## Target density of Rh (hcp) and the strain along [0001] under uniaxial stress that yields it

We search for the strain along [0001] under uniaxial stress at which the density of Rh (hcp) reaches 12.665 g/cm³ within 0.004 g/cm³, using PET-OMAD-S calculations in UPET. The available settings are limited to -1, -0.5, 0, +0.5 and +1 %.

At -0.5 %, the first calculation yields 12.701 g/cm³. We know that stretching a crystal usually lowers its density. As the present value is too high, the search continues with 0 % and obtains 12.682 g/cm³. The last two runs define a straight line that meets the target at about +0.45 %. We therefore calculate at +0.5 %, the nearest option, which gives 12.662 g/cm³. This satisfies the tolerance, and the search concludes.